### Finding a given change in volume per atom among point defects in crystals that contain molybdenum

Which of 10 point defects in crystals that contain molybdenum comes to a change in volume per atom of -1.73 %, give or take 0.10 %? To find out, PBE+D3(BJ) calculations in VASP are run for one candidate at a time.

Earlier calculations give the distance to the site's neighbours of each candidate, as listed in the table below.

| candidate | crystal structure | defect | mean distance to neighbours (Å) |
|---|---|---|---|
| TaMoSeS3 | P3m1 | As-doped, cell of 24 atoms | 2.565 |
| Mo4Se3S5 | P3m1 | Sb-doped, cell of 36 atoms | 2.776 |
| W2Mo2Se3S5 | P3m1 | Br-doped, cell of 36 atoms | 2.623 |
| ZrMoS4 | Pmmn | Hf-doped, cell of 24 atoms | 2.528 |
| TiMoTe2S2 | P-6m2 | P-doped, cell of 24 atoms | 2.380 |
| MoSe2 | P6_3/mmc | Cl-doped, cell of 24 atoms | 2.495 |
| WMoSe4 | P-6m2 | 6.25% Cl | 2.501 |
| NbW2MoS8 | P3m1 | In-doped, cell of 36 atoms | 2.608 |
| WMoS4 | P-6m2 | Sb-doped, −1% biaxial strain in the (0001) plane, cell of 24 atoms | 2.507 |
| VMo3S8 | P-6m2 | 12.5% Br | 2.506 |

Among point defects in crystals that contain molybdenum, a larger distance to the site's neighbours has generally gone together with a larger change in volume per atom in earlier results, which helps to decide which candidate to try.

1. The crystal VMo3S8 with 12.5% Br comes first, and its change in volume per atom turns out to be 2.68 %.
2. To bring the result down, a crystal with a smaller distance to the site's neighbours is needed, and P-doped TiMoTe2S2, with a distance to the site's neighbours of 2.380 Å, gives -1.66 %.

The value is close enough to the target of -1.73 %, so the search ends with this crystal.